Calculations with SevenNet-l3i5 in SevenNet 0.13.0 are used to find the biaxial strain in the (100) plane at which TiMo7 (Cmmm) has a mean nearest-neighbour distance of 2.711 Å, within 0.001 Å. Runs are available only at the following settings: -3, -2, -1 and 0 %.

The search starts at -1 %, where the result is 2.715 Å.

The current value is too high. Since stretching a crystal usually moves its atoms apart, the next run uses -2 %, which gives 2.708 Å.

Between -2 % and -1 % the result passes the target of 2.711 Å, but both values stay outside the tolerance and no further setting is available. The best result is 2.708 Å, at -2 %. A straight line through the two results reaches the target at about -1.6 %.